### Pressure needed to reach a target volume per atom in RuO4 (C2/c)

The task is to find the pressure at which RuO4 (C2/c) has a volume per atom of 11.90 Å³, to within 0.10 Å³. The calculations use r2SCAN+rVV10 in VASP 6.6.1. For this question, results exist at 0, 2, 4 and 6 GPa only.

The first run, at 2 GPa, gives 13.11 Å³. Because pressure lowers the volume per atom, a result that is too high tells us which side to search on. The next run uses 6 GPa and gives 11.96 Å³. Since this lies within the tolerance, the search is finished.